The question was at which strain along [0001] under uniaxial stress the mean nearest-neighbour distance of Sn3N4 (P6_3/m) reaches 2.032 Å, to within 0.001 Å. I've tried to answer it with PBEsol calculations in VASP. The set-up only allows runs at -2, -1, 0, +1 and +2 %, so I can't check any intermediate values.

At 0 %, the starting point, the result was 2.030 Å. Because stretching a crystal usually moves its atoms apart, a value that is too low tells you which side of the range to search. I therefore went to +1 % and got 2.032 Å. That falls within the tolerance, so no further runs were needed.